This search targets a mean nearest-neighbour distance of 2.566 Å, within 0.030 Å, among 11 crystals that contain aluminium. Each candidate is calculated separately with r2SCAN+rVV10 in the unnamed plane-wave code. The mean atomic mass of each candidate is already known and listed below.

| candidate | mean atomic mass (u) |
|---|---|
| Al2Co (antifluorite) | 38 |
| SrZrAl2O6 (R32) | 33 |
| CaZrAl2O6 (R32) | 28 |
| TiAlCoRu (F-43m) | 59 |
| ZrAl2PbO6 (R32) | 45 |
| AlCuRu2 (Heusler) | 73 |
| AlCuPd2 (I4/mmm) | 76 |
| BaZrAl2O6 (R32) | 38 |
| ScAl3C3 (P6_3/mmc) | 23 |
| La2ScAlO6 (C2/m) | 45 |
| AlCuPt2 (I4/mmm) | 120 |

The choice of the next candidate follows a trend seen in earlier results for crystals that contain aluminium: a higher mean atomic mass mostly accompanies a larger mean nearest-neighbour distance. For CaZrAl2O6, the first candidate, the mean nearest-neighbour distance comes out as 1.928 Å. The result falls short of the target. We turn to AlCuRu2, whose mean atomic mass is higher at 73 u, and obtain 2.557 Å. After two runs, this crystal is identified as the one sought.